Exercise: setting the minimum direct gap of Ga4InN5 (R-3m) by changing the biaxial strain in the (0001) plane

Using PBEsol in VASP, we search for the biaxial strain in the (0001) plane at which the minimum direct gap of Ga4InN5 (R-3m) equals 0.972 eV within 0.008 eV. In this exercise, calculations are limited to -1, -0.5, 0, +0.5 and +1 %.

At +0.5 %, the first calculation gives 0.852 eV.

The result is too low, but a single run cannot tell us which way to move. A second run at -0.5 % gives 0.933 eV.

A straight line through the last two runs reaches the target at about -0.98 %. The nearest available setting is -1 %, which gives 0.972 eV.

We are within the tolerance now, so the search stops here after three runs.